This search concerns Si3Ge3SnC (Pm): which biaxial strain in the (001) plane brings its volume per atom to 20.687 Å³, within 0.030 Å³? Each run is a calculation with GFN1-xTB in tblite. The available settings are limited to 0, +1, +2 and +3 %, and no runs can be made at other values.

A first run is made at 0 %. It gives 20.212 Å³. It is known that stretching a crystal usually gives it more volume. With the current value too low, this points to +1 % as the next setting, which gives 20.440 Å³. A straight line through the last two runs reaches the target at about +2.1 %. The nearest setting available is +2 %, which gives 20.673 Å³. This agrees with the target of 20.687 Å³ within the tolerance. The search stops.

The following table gives every run described so far, in order of execution.

<table>
<tr><th>strain (%)</th><th>volume per atom (Å³)</th></tr>
<tr><td>0</td><td>20.212</td></tr>
<tr><td>1</td><td>20.440</td></tr>
<tr><td>2</td><td>20.673</td></tr>
</table>